In this example, runs with PET-MAD-S 1.6 in UPET are made at different settings of biaxial strain in the (100) plane until the volume per atom of W3MoN4 (Pmm2) lies within 0.01 Å³ of 10.31 Å³. For this question, the available settings are -0.8, 0, +0.8 and +1.6 % only.

At 0 %, the starting point, the result is 10.11 Å³. So far the value is too low. It is known that stretching a crystal usually gives it more volume. The search therefore moves to +0.8 %, with the result 10.20 Å³. A straight line through the last two runs reaches the target at about +1.78 %. The nearest available setting is +1.6 %, which gives 10.31 Å³. The target is reached within the tolerance after three runs, and the search ends here.